The pressure is varied until the maximum zone-centre phonon frequency without LO shift of FeSi (P2_13) lies within 2 cm⁻¹ of 517 cm⁻¹. The maximum zone-centre phonon frequency without LO shift is obtained with LDA in SIESTA. Only the settings 0, 4, 8 and 12 GPa are available for calculation.

At 4 GPa, the first run yields 506 cm⁻¹. This is below the target. Since one run gives no direction, a second is made at 12 GPa. The result is 527 cm⁻¹. A linear estimate from the last two runs places the target near 8.2 GPa. The run at 8 GPa, the nearest available setting, gives 517 cm⁻¹. The target is met within the tolerance. The search ends with this run.